The thickness of a film with (001) faces at which the band gap of MgO (rock salt) equals 3.489 eV, to within 0.003 eV, is found by calculations in Quantum ESPRESSO 7.5 with PW91. Admissible settings: 4.2, 6.3, 8.4 and 10.5 Å. No intermediate values can be computed.

Starting at 10.5 Å gives 3.529 eV.

The first run lies at a limit of the range, and its result is too high. Only one direction is left. The run at 8.4 Å gives 3.497 eV.

The step was in the right direction but too small. At 6.3 Å, further along, the value is 3.489 eV.

The deviation from the target 3.489 eV is within the tolerance. The search ends here.